**Crystals of space group P-3m1: screening by minimum direct gap**

Search among 9 crystals of space group P-3m1 for one with a minimum direct gap of 0.91 eV, with a tolerance of 0.02 eV. The minimum direct gap of each candidate is calculated in turn, with PBE in FLEUR. Before these calculations, all crystal structures had been relaxed with rev-vdW-DF2.

The mean atomic mass of each candidate is already known and is listed below.

```
candidate,mean atomic mass (u)
Sc2Ge2Te5,97
In2Ge2O5,51
Sc2Ge2O5,35
GeBi4Te7,150
Sc2Ge2Se5,70
Ge2As2Te5,104
Y2Ge2Te5,107
SnBi4Te7,154
Sc4GeTe7,95
```

Guiding the choice: in earlier results for crystals of space group P-3m1, those with a higher mean atomic mass mostly had a smaller minimum direct gap. Starting with Sc4GeTe7, the result is 1.00 eV. Above target, so the next pick is Y2Ge2Te5, whose mean atomic mass, 107 u, is higher. Result: 0.94 eV. The result lies above the target, so the search moves to a higher mean atomic mass. GeBi4Te7, at 150 u, gives 0.43 eV. Result of this search: none. From the three runs and the rule that steered them, the wanted crystal should have a mean atomic mass of at least 107 u and at most 150 u. Checking the untried candidates turned up none in that range. Of the results obtained, the closest was Y2Ge2Te5's, 0.94 eV.